Using r2SCAN in VASP 6.6.1, the work function was computed candidate by candidate to find, among 13 films with (101) faces, one at 3.49 eV within 0.06 eV. For each candidate, the mean nearest-neighbour distance had been obtained in earlier calculations. These values are shown below.

| candidate | crystal structure | film | mean nearest-neighbour distance (Å) |
|---|---|---|---|
| Al2Cu(101) | I4/mcm | 5.6 Å | 2.4597 |
| YTi2S4I(101) | P4/mmm | 12.4 Å | 2.4190 |
| Hf2Ge(101) | I4/mcm | 6.1 Å | 2.7376 |
| Zr2Ni(101) | I4/mcm | 8.0 Å | 2.6052 |
| Ta2Mo5(101) | I4/mmm | 9.4 Å | 2.6357 |
| BaRu2As2(101) | I4/mmm | 7.8 Å | 2.6017 |
| PtO(101) | P4_2/mmc | 10.7 Å | 2.0157 |
| TiAl(101) | P4/mmm | 4.6 Å | 2.7598 |
| TiSb2(101) | I4/mcm | 10.8 Å | 2.8119 |
| RhPb2(101) | I4/mcm | 4.4 Å | 2.7460 |
| TiNiSi4(101) | P4/mmm | 12.6 Å | 2.3649 |
| NiMo2(101) | I4/mcm | 5.5 Å | 2.4301 |
| Al3Ru2(101) | I4/mmm | 12.0 Å | 2.5086 |

For films with (101) faces, earlier results indicated that the work function was mostly smaller when the mean nearest-neighbour distance was larger. The choice of candidates followed this trend.

We began with Hf2Ge(101), which gave 3.41 eV. As the result was too low, Zr2Ni(101) followed, with a smaller mean nearest-neighbour distance of 2.6052 Å. It gave 3.48 eV. This value fell within the tolerance, so the crystal was accepted and the search was concluded.